Among 10 crystals of space group I-4m2, the workflow seeks one with a maximum zone-centre phonon frequency without LO shift within 10.00 cm⁻¹ of 499.16 cm⁻¹, calculating the maximum zone-centre phonon frequency without LO shift with PBE in the unnamed plane-wave code for one candidate at a time. The table lists the volume per atom for each candidate, taken from earlier calculations.

```
candidate    volume per atom (Å³)
HfCoNiSi2                   13.56
GeBiSbS4                    24.26
Si4SnC5                     11.53
In5BiSb4                    37.23
Si4Ge5Sn                    23.37
In3AsP2                     27.47
GdPdRuSi2                   16.96
GaIn4Sb3As2                 32.34
GaIn4Bi5                    38.88
GePb2                       36.85
```

In earlier results on crystals of space group I-4m2, volumes per atom and maximum zone-centre phonon frequencies without LO shift mostly move in opposite directions, a larger volume per atom going with a lower maximum zone-centre phonon frequency without LO shift. The search relies on this. Starting with Si4SnC5, the result is 862.43 cm⁻¹. Since the value is too high, the next candidate is In3AsP2, whose volume per atom is larger (27.47 Å³). Result: 303.63 cm⁻¹. From a straight line through the last two runs, the target lies near a volume per atom of 21.89 Å³. Si4Ge5Sn (23.37 Å³) is nearest among the rest and gives 384.53 cm⁻¹. A straight line through the last two results puts the target at a volume per atom of about 17.56 Å³. Of the remaining candidates, GdPdRuSi2 comes nearest (16.96 Å³) and gives 418.45 cm⁻¹. Since the value is too low, the next candidate is HfCoNiSi2, whose volume per atom is smaller (13.56 Å³). Result: 504.51 cm⁻¹. This crystal is the match, found after five runs.